This search uses r2SCAN in the unnamed plane-wave code to find the share of As replaced by P at which BAs (wurtzite) reaches a density of 4.90 g/cm³ within 0.10 g/cm³. Keep in mind that the search is limited to the settings 0, 25, 50, 75 and 100 %, because runs can only be carried out at these.

At 75 %, the starting point, the calculation yields 3.61 g/cm³. This is too low, and a single run does not tell us which way to go. So we make a second run, at 100 %, which gives 2.97 g/cm³. Assuming the result changes linearly through the last two runs, the target lies at about 25 %. Using the nearest possible setting, 25 %, we obtain 4.72 g/cm³. Since the last step helped but did not reach the target, we take 0 %, further along, and get 5.21 g/cm³. Neither 0 % nor 25 % gives a result within the tolerance, although the target of 4.90 g/cm³ lies between them and they are neighbours among the available settings. We therefore take 25 % as the closest, with 4.72 g/cm³. If the result changed linearly between the two, the target would be reached at about 16 %.